# Search over pressure for a target Fermi velocity in Zr (hcp)

At what pressure does the Fermi velocity of Zr (hcp) come to 3.43 ×10⁵ m/s, within 0.01 ×10⁵ m/s? To answer this, we carried out PBEsol calculations with CP2K 2026.2. Runs could be performed only at 0, 2, 4 and 6 GPa.

The search begins at 6 GPa, with a result of 3.71 ×10⁵ m/s.

Because the first run was made at an extreme setting and its value came out too high, the search can move in one direction only. With 4 GPa, the result is 3.60 ×10⁵ m/s.

The linear estimate based on the last two runs is about 0.9 GPa. At 0 GPa, the nearest setting available, the result is 3.43 ×10⁵ m/s.

This is within the tolerance of the target, and the search ends here.

To make the procedure easier to follow, the runs described above are listed here in the order they were made.

```
pressure (GPa)  mean Fermi velocity (×10⁵ m/s)
6                                         3.71
4                                         3.60
0                                         3.43
```